Finding a crystal with the required maximum gap near the Fermi level among indium-doped crystals

We seek, among 12 indium-doped crystals, one with a maximum gap near the Fermi level of 3.488 eV (tolerance 0.090 eV). Candidates are calculated one by one with r2SCAN in the unnamed plane-wave code. The following table lists the distance to the site's neighbours for each candidate, taken from earlier calculations.

```
candidate   crystal structure                      defect  mean distance to neighbours (Å)
MgGa2SiN4               I-42m  In-doped, cell of 40 atoms                             2.12
MgCN2                    R-3m  In-doped, cell of 64 atoms                             2.38
Mg3ZnO4                 Pm-3m  In-doped, cell of 32 atoms                             2.22
ZnCd3SeS3                Ima2  In-doped, cell of 32 atoms                             2.59
SiS2                    I-42d  In-doped, cell of 48 atoms                             2.45
AlBiO3                    R3c  In-doped, cell of 40 atoms                             2.11
Zn2AlCuTe4              I-42m  In-doped, cell of 40 atoms                             2.80
BiFeO3                    R3c  In-doped, cell of 40 atoms                             2.15
Zr2HfTiO8                 I-4  In-doped, cell of 48 atoms                             2.10
MgZnO2                   P3m1  In-doped, cell of 36 atoms                             2.09
Sc2Ge2O7                 C2/m  In-doped, cell of 33 atoms                             2.01
Cu2ZnSnSe4              I-42m  In-doped, cell of 40 atoms                             2.61
```

Earlier results suggest that, for indium-doped crystals, a larger distance to the site's neighbours usually comes with a smaller maximum gap near the Fermi level, so we choose accordingly.

Candidate 1 is In-doped Mg3ZnO4, with a maximum gap near the Fermi level of 2.385 eV. The result is too low, so a crystal with a smaller distance to the site's neighbours comes next: In-doped Sc2Ge2O7, with a distance to the site's neighbours of 2.01 Å. It gives 3.459 eV. This is the crystal we were looking for, so the search ends here.